Among 10 crystals of space group R3m that contain sulfur, the goal is an elastic constant C12 of 39.22 GPa, within 1.00 GPa. Candidates are calculated individually with PET-OMat-S using UPET.

For each candidate we already have the mean nearest-neighbour distance from earlier calculations:

```
candidate   mean nearest-neighbour distance (Å)
Zn4CdSe3S2                                2.430
MgZn3CdS5                                 2.388
Pb4TeSe2S                                 3.096
Co3Sn2SeS                                 2.330
In2CS                                     2.300
CdPb4Te4S                                 3.136
KCrSeS                                    2.662
Cd5Te2S3                                  2.626
Cu5TeSe2S2                                2.304
ZnSiCS                                    2.048
```

Among crystals of space group R3m that contain sulfur, the earlier results show a trend: a larger mean nearest-neighbour distance mostly comes with a lower elastic constant C12. This tells us where to look.

The first candidate is Pb4TeSe2S, with an elastic constant C12 of 24.47 GPa. Since the result is too low, I moved to a crystal with a smaller mean nearest-neighbour distance, namely KCrSeS (2.662 Å), which gives 25.33 GPa. Too low, so the next choice is Co3Sn2SeS, whose mean nearest-neighbour distance is smaller at 2.330 Å. The result is 61.54 GPa. From a straight line through the two most recent results, the target should sit at a mean nearest-neighbour distance of about 2.535 Å. The best match left is Cd5Te2S3 at 2.626 Å, giving 35.28 GPa. The value is below the target. A crystal with a smaller mean nearest-neighbour distance is needed, so I took Zn4CdSe3S2 (mean nearest-neighbour distance of 2.430 Å), and it gives 38.43 GPa. With this result the crystal counts as a match for 39.22 GPa, and no further candidates need to be checked.